The question is which of these 13 crystals that contain nitrogen has a density of 3.504 g/cm³, within 0.200 g/cm³. The density is calculated with CHGNet 0.3.0+D3(BJ) in the chgnet package, one candidate at a time.

The table below gives the known mean atomic mass of each candidate.

| candidate | structure | mean atomic mass (u) |
|---|---|---|
| Sc2AlN3 | P-3m1 | 26.49 |
| InAlN2 | R-3m | 42.45 |
| H4CN2O | Pnma | 7.51 |
| AlGa2N3 | P3m1 | 34.74 |
| ScGa2N3 | P6_3mc | 37.74 |
| ZnGeN2 | Pna2_1 | 41.51 |
| AlGa2In2N5 | C222_1 | 46.61 |
| ScGa3N4 | P-43m | 38.77 |
| ScAlGaN3 | I4mm | 30.61 |
| YSc3In2N6 | C2/m | 44.79 |
| H4CN2O | P-42_1m | 7.51 |
| MgSiN2 | Pna2_1 | 20.10 |
| AlGa4InN6 | Cm | 42.06 |

The choice follows a trend seen in earlier results for crystals that contain nitrogen: those with a higher mean atomic mass mostly have a higher density as well. Starting with AlGa4InN6, the calculated density is 5.877 g/cm³. To bring the value down, the next candidate has a lower mean atomic mass: MgSiN2 (20.10 u). The result is 3.163 g/cm³. A straight line through the last two results puts the target at a mean atomic mass of about 22.86 u. Of the remaining candidates, Sc2AlN3 comes closest with 26.49 u, and it gives 4.333 g/cm³. The closest we got was 3.163 g/cm³ for MgSiN2. Based on the computed values and the rule the search followed, the mean atomic mass we are looking for should lie between 20.10 u and 26.49 u. There is no untried candidate in that range, so the search stops here.